**Selecting one of the films with (100) faces by its ionisation energy**

This experiment searches 10 films with (100) faces for an ionisation energy of 7.1 eV, with a tolerance of 0.2 eV. The ionisation energy of each candidate is obtained separately with PBE0@PBE in GPAW. The structures used here come from an earlier relaxation carried out with LDA.

The band gap of each candidate is known from earlier calculations and is listed below.

| candidate | crystal structure | film | band gap (eV) |
|---|---|---|---|
| AlGaO3(100) | C2/m | 11.5 Å | 5.905 |
| SiGeO4(100) | Pmn2_1 | 5.5 Å | 5.735 |
| Al2InAs3(100) | I-4m2 | 4.1 Å | 2.965 |
| ZnO(100) | P4_2/mnm | 8.3 Å | 3.694 |
| ZnHgF4(100) | Cmmm | 14.0 Å | 4.309 |
| Ga2InAs3(100) | Imm2 | 8.1 Å | 2.323 |
| CO2(100) | P4_12_12 | 6.0 Å | 7.663 |
| HfGeO4(100) | Cmmm | 12.9 Å | 3.839 |
| ZrHfO4(100) | Pmmn | 3.5 Å | 6.236 |
| LiAgS(100) | Cmcm | 4.5 Å | 4.127 |

For films with (100) faces, previous results show that the ionisation energy is mostly higher where the band gap is larger. The next candidate is chosen with this in mind. The search starts with Ga2InAs3(100), which gives 5.6 eV. Too low. Moving to a larger band gap, the search takes HfGeO4(100), whose band gap is 3.839 eV, and obtains 9.6 eV. On a linear estimate the target corresponds to a band gap of about 2.891 eV. Among those left, Al2InAs3(100) lies closest with 2.965 eV. Its result is 6.1 eV. Linear estimate from the last two results: a band gap of about 3.215 eV. The closest candidate left is ZnO(100), at 3.694 eV, which gives 7.5 eV. Search concluded without a match. On the results so far and the selection rule, the sought crystal should have a band gap between 2.965 eV and 3.694 eV, yet none of the remaining candidates falls within that interval. The closest value obtained was that of ZnO(100), at 7.5 eV.